## Searching crystals that contain aluminium for a target band gap

Which of 15 crystals that contain aluminium has a band gap of 5.0 eV, within 0.2 eV? We calculated the band gap for one candidate at a time with PBE+D3(BJ) in CP2K 2026.2.

Previous calculations provide the formation energy for every candidate, listed below.

```json
[
  {"candidate": "AlGaO3 (R3c)", "formation energy (eV/atom)": -2.473},
  {"candidate": "AlBiSe3 (R3c)", "formation energy (eV/atom)": -0.516},
  {"candidate": "Al4AsP3 (Amm2)", "formation energy (eV/atom)": -0.559},
  {"candidate": "AlIn3N4 (P-6m2)", "formation energy (eV/atom)": 0.309},
  {"candidate": "Al3GaC2O2 (Pm)", "formation energy (eV/atom)": -0.973},
  {"candidate": "Al4AsP3 (R3m)", "formation energy (eV/atom)": -0.559},
  {"candidate": "Al2Ga2BiSb3 (Pmm2)", "formation energy (eV/atom)": -0.053},
  {"candidate": "AlN (NiAs type)", "formation energy (eV/atom)": -1.275},
  {"candidate": "LiAlH2CO5 (Imma)", "formation energy (eV/atom)": -1.858},
  {"candidate": "Al3Ga2BiAs4 (R3m)", "formation energy (eV/atom)": -0.259},
  {"candidate": "LiAlPbAs2 (Pmmm)", "formation energy (eV/atom)": 0.020},
  {"candidate": "Al3GaSbAs3 (Ima2)", "formation energy (eV/atom)": -0.296},
  {"candidate": "AlInSbN (P3m1)", "formation energy (eV/atom)": -0.008},
  {"candidate": "AlGaCu2O4 (P-3m1)", "formation energy (eV/atom)": -1.676},
  {"candidate": "Al3Ga3Sb3As2P (P31m)", "formation energy (eV/atom)": -0.226}
]
```

Going by earlier results for crystals that contain aluminium, candidates with a higher formation energy should mostly have a smaller band gap, so the choice is made on that basis.

For Al3GaC2O2, the first candidate, the band gap is 0.0 eV.

Too low. A lower formation energy should help, so LiAlH2CO5 (-1.858 eV/atom) comes next, giving 5.1 eV.

This crystal matches the target of 5.0 eV, and the search stops.